### Search for the biaxial strain in the (100) plane that gives TiRuO4 (P-42_1m) the wanted in-plane stress

Here the question is at what biaxial strain in the (100) plane the in-plane stress of TiRuO4 (P-42_1m) comes to -1.6 GPa within 0.2 GPa, and it is answered by MACE-MPA-0 calculations run in MACE. At -1, -0.5, +0.5 and +1 %, and at no other setting, runs could be performed.

The search begins at +0.5 %, where the result is 0.9 GPa. The value obtained so far is too high. Since more stretching needs more tensile stress, the next run uses -1 %, which gives -1.7 GPa. This lies within the tolerance, so the search ends here.